At which strain along [100] under uniaxial stress does the band gap of Ba2In2O5 (Ima2) come to 1.064 eV, within 0.009 eV? This is answered with PBEsol in VASP. Runs are available only at -2, -1, 0, +1 and +2 %.

Starting at +1 %, the value is 0.930 eV.

The value is too low. The direction is not yet known. A second run at 0 % gives 0.975 eV.

A straight line through the last two runs reaches the target at about −2.0 %. The nearest setting available is −2 %. It gives 1.065 eV.

The result is close enough to the target. The search took three runs.